Finding the right strain along [100] under uniaxial stress for a chosen volume per atom in HfSn3SeS7 (Pm)

We look for the strain along [100] under uniaxial stress that gives HfSn3SeS7 (Pm) a volume per atom of 22.359 Å³, within 0.010 Å³. Each run is a SevenNet-0+D3(BJ) calculation in SevenNet. Runs were possible at a fixed set of settings only. These were -1, 0, +1 and +2 %.

The search begins at 0 %, with a result of 22.287 Å³.

It is known that stretching a crystal usually gives it more volume. With the value too low, the search turns to +2 %. The result there is 22.429 Å³.

A linear estimate from the last two results points to about +1.0 %. We run the closest setting, +1 %, and get 22.355 Å³.

This is close enough to the target of 22.359 Å³. The search stops after three runs.